I go through 14 crystals of space group P3m1 that contain nitrogen one by one, calculating the Fermi velocity with PBE in Quantum ESPRESSO, until one is within 0.090 ×10⁵ m/s of 2.749 ×10⁵ m/s. I did not relax the structures with the method used for these numbers. They were relaxed with PBEsol first.

Known mean atomic mass of each candidate:

| candidate | mean atomic mass (u) |
|---|---|
| TaVCN | 64.5 |
| TaNbN2 | 75.5 |
| TiWCN | 64.4 |
| Co2IN | 64.7 |
| Cu2NCl | 44.1 |
| VWCN | 65.2 |
| Mn2NCl | 39.8 |
| TaCrCN | 64.7 |
| NiSiN2 | 28.7 |
| ZrHfCN | 73.9 |
| TaRuCN | 77.0 |
| HfMoCN | 75.1 |
| Ni2BrN | 52.8 |
| TaWCN | 97.7 |

I go by a trend from earlier results for crystals of space group P3m1 that contain nitrogen: the ones with a higher mean atomic mass mostly also have a higher Fermi velocity.

I begin with Ni2BrN and get 2.291 ×10⁵ m/s. Since the value is too low, I pick TiWCN, whose mean atomic mass is higher at 64.4 u. Result: 2.361 ×10⁵ m/s. Too low, so next a crystal with a higher mean atomic mass: ZrHfCN, at 73.9 u. It gives 5.193 ×10⁵ m/s. Drawing a straight line through the last two points, I expect the target near a mean atomic mass of 65.7 u. I take VWCN (65.2 u) and get 2.747 ×10⁵ m/s. This crystal meets the target of 2.749 ×10⁵ m/s, and the search is over.